We calculate the elastic constant C13 of 14 crystals that contain barium one by one with PBEsol in VASP until one reaches 17 GPa within 3 GPa. For each candidate, the formation energy is already known from earlier calculations:

```
candidate           formation energy (eV/atom)
BaTi2SnO6 (P4/mmm)                       −2.76
Ba2TiTaO6 (P4/mmm)                       −3.14
BaMg2 (P6_3/mmc)                         −0.10
BaMg2Sb2 (P-3m1)                         −0.78
BaAgBi (P6_3/mmc)                        −0.68
BaMgSi (P4/nmm)                          −0.44
Ba2MgS3 (P-3m1)                          −1.82
BaAlPb (P-6m2)                           −0.34
BaMgC2O6 (R-3m)                          −2.25
Ba2AsCl (R-3m)                           −1.73
BaCaZr2O6 (P4/mmm)                       −3.33
BaHfS3 (P3m1)                            −1.61
BaHgS2 (R-3m)                            −1.10
BaAl2C2 (P-3m1)                          −0.02
```

Earlier results establish a rule that holds for crystals that contain barium: as the formation energy rises, the elastic constant C13 mostly falls. This rule steers the search.

The first candidate is BaHgS2, and its elastic constant C13 comes out as 25 GPa.

To bring the result down, we take a crystal with a higher formation energy, namely BaMg2Sb2 at −0.78 eV/atom. Its result is 23 GPa.

The result is too high. A higher formation energy points to BaMgSi, with −0.44 eV/atom, and the calculation gives 24 GPa.

The result for BaMgSi goes against the rule of thumb and away from the target, showing that the formation energy does not settle the question alone. Since the result is too high, the next candidate has a higher formation energy. We choose BaMg2 (−0.10 eV/atom) and obtain 11 GPa.

A linear estimate from the last two results places the target near a formation energy of −0.26 eV/atom. The nearest remaining candidate is BaAlPb (−0.34 eV/atom), which yields 18 GPa.

BaAlPb meets the target with 18 GPa, after five runs.